Which of these 12 crystals that contain aluminium has a density of 8.74 g/cm³, give or take 0.20 g/cm³? One candidate at a time, SevenNet-l3i5 calculations in SevenNet answer that. For all candidates, the mean atomic mass is known beforehand:

```
candidate     structure  mean atomic mass (u)
Zn3Al2Si3N8          Pm                    28
LaYAl2S6            R32                    47
TiAl4C4           P-3m1                    23
Sc5Al2N7           C2/m                    27
Nb4AlTe8          F-43m                   109
Al4NiRh2Ir         Pmm2                    71
Al4Co3Pt         P4/mmm                    60
Al5Cu3Pt2        P4/mmm                    72
AlInHgTe2Se2         C2                   108
Al5Cu2         P6_3/mmc                    37
Al3Cu3Ir2         P-6m2                    82
Al2GaBP4             Cm                    32
```

To pick the next candidate, it helps that earlier results for crystals that contain aluminium show the density mostly rising with the mean atomic mass: a higher mean atomic mass tends to mean a higher density.

Starting with TiAl4C4, the result is 3.33 g/cm³. That is too low, so a crystal with a higher mean atomic mass comes next: Al3Cu3Ir2, whose mean atomic mass is 82 u. It gives 9.16 g/cm³. From a linear estimate, the target should be near a mean atomic mass of 78 u. Among the remaining crystals, Al5Cu3Pt2 (72 u) is closest and gives 8.63 g/cm³. Close enough: this is the crystal that was wanted.